Target volume per atom of MgAgAuSn (F-43m): search over the pressure

The volume per atom of MgAgAuSn (F-43m) is to be brought to 19.8 Å³, within 0.1 Å³, by choosing the pressure. Calculations use PBE in SIESTA. Only the settings 0, 1.5, 3 and 4.5 GPa are available for calculation.

At 3 GPa, the first run yields 19.4 Å³. The search has so far given a value that is too low. We used the fact that pressure lowers the volume per atom to choose the next setting. That setting is 0 GPa. The result is 20.1 Å³. The last two runs, joined by a straight line, point to about 1.3 GPa. The closest available setting, 1.5 GPa, gives 19.8 Å³. The target is met within the tolerance. The search ends with this run.